Which of 10 crystals of space group C2 has a band gap of 3.3 eV, within 0.1 eV? We calculate the band gap for one candidate at a time, using PBE+D3(BJ) in VASP 6.6.1. The crystal structures were relaxed with PBE before these calculations. For each candidate, the mean atomic mass is known in advance. The values are listed here.

```
candidate     mean atomic mass (u)
Al3In2As5                     68.5
Au4Br2N3Cl                   102.5
GaAuGeTe2Se2                 107.5
Cu3Au7                       156.9
Si2GeSnO8                     31.3
Al3InB2As4P2                  48.3
Mg2Ge2AsP3                    45.2
Hg5Te3Se2                    154.4
SiO2                          20.0
Mg2Ge2As3P                    56.2
```

The choice was guided by earlier results for crystals of space group C2. In that group, those with a higher mean atomic mass mostly have a smaller band gap. The first candidate is Al3InB2As4P2. Its band gap comes out as 0.7 eV. The value is too low, so the next crystal needs a lower mean atomic mass. We try Si2GeSnO8 (31.3 u) and get 3.3 eV. It meets the target within the tolerance. The search needed two runs to find this crystal.